The aim is to find, among 11 crystals that contain magnesium, a crystal with a minimum direct gap of 2.280 eV within 0.200 eV. Candidates are calculated one after another with r2SCAN in VASP. All geometries had been relaxed with PBE+D3(BJ) prior to the calculations reported here. For every candidate, the mean atomic mass is known in advance and given below.

| candidate | mean atomic mass (u) |
|---|---|
| MgZnBrN (R3m) | 45.9 |
| MgAl2H8 (P-3m1) | 7.8 |
| MgSn5O6 (P4mm) | 59.5 |
| MgSn3O4 (I4mm) | 55.6 |
| MgIBr (P3m1) | 77.0 |
| MgGeBr6 (R3) | 72.0 |
| MgCdCl4 (C2/m) | 46.4 |
| MgCd2Sn3O6 (P4mm) | 58.4 |
| Mg2H2O3 (P-3m1) | 14.1 |
| MgIn2Se4 (R-3m) | 81.4 |
| MgCdSnO3 (P4mm) | 50.6 |

For crystals that contain magnesium, earlier results suggest that the mean atomic mass and the minimum direct gap tend to move in opposite directions. Candidates with a higher mean atomic mass are therefore expected to have a smaller minimum direct gap.

For MgAl2H8, the first candidate, the calculated minimum direct gap is 5.614 eV.

This is too high, so a crystal with a higher mean atomic mass is tried next: MgSn3O4, whose mean atomic mass is 55.6 u. It gives 2.151 eV.

The result is close enough to 2.280 eV, so this crystal is the one the search was looking for.